Tuning the volume per atom of SnS2 (CdI2 type) through the share of S replaced by Se

The goal is to find the share of S replaced by Se at which the volume per atom of SnS2 (CdI2 type) comes to 24.020 Å³, give or take 0.200 Å³. The tool for this is rVV10, run in the unnamed code. Runs were possible at a fixed set of values, namely 0, 12.5, 50, 87.5 and 100 %.

The first run, at 87.5 %, gives 26.599 Å³.

The result lies above the target. A second run, at 12.5 %, is needed to find the direction. It yields 24.041 Å³.

That counts as a match for 24.020 Å³. The search stops after two runs.